Which biaxial strain in the (001) plane brings the minimum direct gap of BaSrTi2O6 (Pm) to 2.700 eV? We accept anything within 0.020 eV. To find out, we run r2SCAN in VASP. The geometries were fixed in advance. They had been relaxed with PBE. Nothing between the listed points is computed. The available settings are -1.2, 0, +1.2 and +2.4 %.

First try: +1.2 %. That gives 2.794 eV. The result is too high. We need a second point to see the trend. At 0 % we get 3.030 eV.

We moved away from the target. Turning around, we run at +2.4 % and get 2.692 eV. That result falls inside the tolerance. The search ends here, with three runs in total. Exactly 2.700 eV would lie near +2.31 %. That follows from interpolating between the runs.